We want the band gap of Cs2SnICl5 (I4mm) to come to 1.561 eV, give or take 0.008 eV, and we look for the biaxial strain in the (100) plane that does this. Each run is a PBE calculation in ABINIT. Our choice is restricted to -1.5, 0, +1.5 and +3 %, because these are the only settings at which a run can be done.

The starting run at 0 % comes out at 1.619 eV. That is too high, and from a single run we cannot tell which way to go. A second run at +1.5 % gives 1.666 eV. Fitting a straight line through the last two results gives about −1.9 %. The next run is at −1.5 %, as close as we can get, and it gives 1.561 eV. This is close enough to 1.561 eV, so the search is complete after three runs.